Which of the crystals that contain zinc has the wanted maximum zone-centre phonon frequency without LO shift

Which of 11 crystals that contain zinc has a maximum zone-centre phonon frequency without LO shift of 563 cm⁻¹, within 10 cm⁻¹? The maximum zone-centre phonon frequency without LO shift is calculated with SevenNet-l3i5 in SevenNet, one candidate at a time. We start from earlier calculations of the bulk modulus. The table gives it for every candidate.

```
candidate             bulk modulus (GPa)
Zn3CdO4 (Cm)                       119.3
ZnBeS2 (I-42d)                      77.3
MgZnTe2 (P3m1)                      37.6
Ca2ZnCdO4 (P4/mmm)                 123.2
Zn2CdHg3S6 (P3m1)                   54.6
ZnCdSnO4 (Pmma)                    133.7
ZnIn2O4 (spinel)                   140.9
Zn2Cd5O7 (C2/m)                    132.3
ZnO (P6_3mc)                       134.5
CaZnSn2O6 (R3)                     109.7
ZnGeSbP (I2_12_12_1)                54.7
```

For crystals that contain zinc, bulk modulus and maximum zone-centre phonon frequency without LO shift mostly rise together in earlier results. A higher bulk modulus thus points to a higher maximum zone-centre phonon frequency without LO shift. This rule is limited to crystals that contain zinc.

ZnGeSbP is calculated first and gives 301 cm⁻¹. Too low. Next comes Zn2Cd5O7, whose bulk modulus is higher at 132.3 GPa. Its result is 437 cm⁻¹. Below target. We move to a higher bulk modulus and calculate ZnIn2O4, at 140.9 GPa. This gives 557 cm⁻¹. The result matches the target within the tolerance. The search ends with this crystal after three runs.